Which pressure brings the volume per atom of BaS (rock salt) to 29.38 Å³, within 0.30 Å³? The answer is sought with WC in SIESTA. Calculations are available only at the following settings: 0, 1.5, 3 and 6 GPa.

A first calculation at 3 GPa yields 30.12 Å³. The value so far is too high. Since pressure lowers the volume per atom, the next run moves to 6 GPa, which gives 28.83 Å³. The search ends without a match. Settings 3 GPa and 6 GPa are neighbours, and their results enclose the target of 29.38 Å³, yet both miss the tolerance. Closest is 6 GPa at 28.83 Å³. Linear interpolation places the target near 4.7 GPa.